### The pressure at which TaC (rock salt) reaches a target mean nearest-neighbour distance

We determine the pressure at which TaC (rock salt) has a mean nearest-neighbour distance of 2.198 Å. The tolerance is 0.002 Å. Calculations use PET-OMAD-S as implemented in UPET. Calculations are available only at 0, 5, 10 and 15 GPa.

The initial setting is 15 GPa. It yields 2.187 Å.

The result to date is too low. The next step follows from the fact that pressure usually brings the atoms closer together. Setting 5 GPa gives 2.208 Å.

The last two runs define a straight line. This line meets the target at about 9.8 GPa. We use 10 GPa, the nearest available setting, and obtain 2.197 Å.

The result 2.197 Å at 10 GPa lies within the tolerance. The search ends after three runs.